**The ionisation energy of films with (110) faces and the search for a target value**

Which of 10 films with (110) faces has an ionisation energy of 4.16 eV, within 0.10 eV? The ionisation energy is calculated with PBE+D3(BJ) in VASP, one candidate at a time. Before these calculations, all structures had been relaxed with PBE.

Earlier calculations give the band gap of each candidate, as listed below.

```json
[
  {"candidate": "SiO2(110)", "crystal structure": "rutile", "film": "12.0 Å", "band gap (eV)": 3.907},
  {"candidate": "AlCuTe2(110)", "crystal structure": "I-42d", "film": "8.6 Å", "band gap (eV)": 0.992},
  {"candidate": "AlN(110)", "crystal structure": "zinc blende", "film": "7.8 Å", "band gap (eV)": 2.246},
  {"candidate": "SrCa2F6(110)", "crystal structure": "Immm", "film": "13.0 Å", "band gap (eV)": 6.484},
  {"candidate": "KAg3Se2(110)", "crystal structure": "C2/m", "film": "12.7 Å", "band gap (eV)": 1.510},
  {"candidate": "InAs(110)", "crystal structure": "zinc blende", "film": "8.7 Å", "band gap (eV)": 0.789},
  {"candidate": "Si4SO7(110)", "crystal structure": "–", "film": "12 Å, S at the surface", "band gap (eV)": 3.080},
  {"candidate": "Ge2N2O(110)", "crystal structure": "Imm2", "film": "11.8 Å", "band gap (eV)": 1.685},
  {"candidate": "Li3As(110)", "crystal structure": "Fm-3m", "film": "6.5 Å", "band gap (eV)": 0.711},
  {"candidate": "GaSb(110)", "crystal structure": "zinc blende", "film": "13.2 Å", "band gap (eV)": 0.390}
]
```

The choice rests on earlier results for films with (110) faces, in which a larger band gap mostly comes with a higher ionisation energy.

The first calculation, for AlN(110), gives 5.46 eV. That lies above the target. Choosing a smaller band gap leads to Li3As(110), at 0.711 eV, which gives 4.16 eV. This crystal is the one that was looked for, so the search ends here.